Using PBEsol in GPAW, we determine at which biaxial strain in the (0001) plane the minimum direct gap of ZnS (P6_3mc) comes to 1.90 eV, within 0.02 eV. The runs were limited to 0, +1.2, +2.4 and +3.6 %, and any answer has to be chosen from among these settings.

A first calculation at +3.6 % yields 1.78 eV. Run one used an extreme setting and fell short of the target. With only one direction left to try, +2.4 % came next and gave 1.90 eV. This meets the target within the tolerance, and the search stops after two runs.